### Formation energy across crystals that contain bromine: a search for a target value

Which of 10 crystals that contain bromine has a formation energy of −1.0108 eV/atom, within 0.0500 eV/atom? We calculate the formation energy candidate by candidate with PBEsol in VASP. Earlier calculations give the volume per atom for every candidate, as the following table shows.

| candidate | structure | volume per atom (Å³) |
|---|---|---|
| K4HBr3 | Pm-3m | 33.48 |
| Ag3IBr2 | I4/mmm | 24.24 |
| Cu2BrCl | Amm2 | 17.08 |
| Zn6P3I2Br | P31m | 24.63 |
| Ag3Br2Cl | P-6m2 | 22.34 |
| Cu2AuBr3 | P3m1 | 23.54 |
| KTiPBr2 | P-6m2 | 27.71 |
| Cs2SnI3Br3 | Fmm2 | 39.46 |
| K2SI3Br3 | R3m | 33.50 |
| Cs4GePb3Br12 | Im-3m | 38.55 |

Among crystals that contain bromine, a larger volume per atom has mostly gone together with a lower formation energy in earlier results, and the search makes use of this. For Cu2BrCl, the first candidate, we obtain a formation energy of −0.2150 eV/atom. To lower the result, we pick K4HBr3, whose volume per atom is larger at 33.48 Å³. The calculation gives −1.4043 eV/atom. The last two results define a line that meets the target at a volume per atom of roughly 28.05 Å³. We choose KTiPBr2, with 27.71 Å³, and get −1.0916 eV/atom. A straight line through the two latest results points to a volume per atom near 26.22 Å³. Of the candidates left, Zn6P3I2Br (24.63 Å³) fits best. It gives −0.3489 eV/atom. We end the search after four runs with no crystal found. Applied to the values obtained, the rule that guides the search requires a volume per atom between 24.63 Å³ and 27.71 Å³. All untried candidates lie outside this window. The closest value is KTiPBr2's, −1.0916 eV/atom.